# Choosing the biaxial strain in the (001) plane that gives CaS (rock salt) a target in-plane stress

Using Quantum ESPRESSO 7.5 and PBE, we search for the biaxial strain in the (001) plane at which CaS (rock salt) reaches an in-plane stress of 1.006 GPa within 0.200 GPa. Calculations are available only at the following settings: -1.5, -0.75, +0.75 and +1.5 %.

A first calculation at +1.5 % returns 1.884 GPa. Recall that more stretching needs more tensile stress. The value so far being too high, the next run takes +0.75 %, and the result is 0.987 GPa. With this result inside the tolerance, the search ends after two runs.